Fermi velocity of ZrHf (WC type) as a function of biaxial strain in the (0001) plane

Here the Fermi velocity of ZrHf (WC type) should come out at 3.00 ×10⁵ m/s, within 0.01 ×10⁵ m/s. The unknown is the biaxial strain in the (0001) plane. We search for it with PBEsol runs in SIESTA. The available settings are -3, -1.5, 0, +1.5 and +3 %. No others can be run.

A first calculation at 0 % gives 3.08 ×10⁵ m/s. The result lies above the target, and one run gives no direction. So we also run at −1.5 %, which gives 3.04 ×10⁵ m/s. On a straight line through the last two results, the target lies at about −3.0 %. At −3 %, the nearest available setting, we get 3.00 ×10⁵ m/s. This is within the tolerance, so the search ends.